Biaxial strain in the (001) plane as a means to set the density of HfTeF2 (P4/mmm)

The target is a density of 6.199 g/cm³ ± 0.020 g/cm³ for HfTeF2 (P4/mmm). The required biaxial strain in the (001) plane is found from PET-MAD-S 1.6 runs in UPET 0.3.1. The accessible settings are restricted to -2, -1, 0, +1 and +2 %.

Starting at 0 % gives 5.960 g/cm³. The current value is too low, and stretching a crystal usually lowers its density. The search therefore moves to -2 %, with 6.207 g/cm³.

This satisfies the tolerance, and the search is complete after two runs. An exact 6.199 g/cm³ would follow at about -1.94 %, interpolated between runs.